## Adjusting the biaxial strain in the (100) plane to obtain the required density in Co2AuSn (P4/mmm)

This section determines, by PET-OMat-S calculations in UPET 0.3.1, the biaxial strain in the (100) plane that brings the density of Co2AuSn (P4/mmm) to 12.53 g/cm³ with a tolerance of 0.03 g/cm³. Calculations can be run only at the following settings: -2, -1, 0, +1 and +2 %.

Starting at 0 % yields 12.25 g/cm³. It is known that stretching a crystal usually lowers its density. With the present value too low, the search therefore moves to −1 %, which returns 12.39 g/cm³.

Fitting a straight line to the last two results puts the target at roughly −2.0 %. The closest setting that can be used is −2 %, and it gives 12.53 g/cm³. The target is reached to within tolerance, and the search ends.